I want to find the biaxial strain in the (0001) plane at which W2Mo2TeS7 (P3m1) has a density of 7.157 g/cm³, within 0.010 g/cm³. For this I use GFN1-xTB in tblite 0.8.0. Keep in mind that the only settings I am able to compute are 0, +0.75, +1.5 and +2.25 %.

My first calculation is at 0 %. It gives 7.251 g/cm³. Since the value is too high and stretching a crystal usually lowers its density, I shift to +0.75 %. The result there is 7.159 g/cm³. This is near enough to 7.157 g/cm³, and the search is finished.